Which biaxial strain in the (001) plane gives CoB (Pnma) an in-plane stress of -8.49 GPa, to within 0.80 GPa? Runs with PET-MAD-S 1.6 in UPET settle the question. Only the settings -1.6, -0.8, +0.8 and +1.6 % are available for runs.

Run one uses +1.6 % and returns 7.58 GPa. The current value is too high. From physics we know that more stretching needs more tensile stress, so +0.8 % is the sensible next choice. It yields 3.90 GPa. From a linear estimate, the target lies at about -1.89 %. You run the nearest setting, -1.6 %, which gives -8.28 GPa. The value is within the tolerance, and the search ends after three runs.